Al2Ga2InAs5 (Cm): adjusting the strain along [010] under uniaxial stress to reach a given volume per atom

Our question concerns Al2Ga2InAs5 (Cm): what strain along [010] under uniaxial stress brings its volume per atom to 24.14 Å³, give or take 0.03 Å³? To find out, we run PBEsol calculations in CP2K. For this task, the runs have been set up at -2, -1, 0, +1 and +2 % and at no other settings.

As a starting point we take 0 %, and the result is 24.39 Å³. Since the value is too high and stretching a crystal usually gives it more volume, there is no need to test settings on the other side. The next run, at -1 %, produces 24.26 Å³. A straight line through the last two runs reaches the target at about -1.9 %. The nearest available setting is -2 %, and it gives 24.13 Å³. This meets the target of 24.14 Å³ within the tolerance, and the search is complete.